GeO2 (P6_222): adjusting the pressure to reach a given volume per atom

Using VASP 6.6.1 and PBEsol, we look for the pressure at which the calculated volume per atom of GeO2 (P6_222) equals 15.7 Å³, allowing a deviation of 0.1 Å³. For this task, the runs have been set up at 0, 4, 8 and 12 GPa and at no other settings.

We begin with a run at 12 GPa, which gives 14.2 Å³.

Since the value is too low and pressure lowers the volume per atom, there is no need to test settings on the other side. The next run, at 4 GPa, produces 15.7 Å³.

This lies within the tolerance of the target, so the search ends here.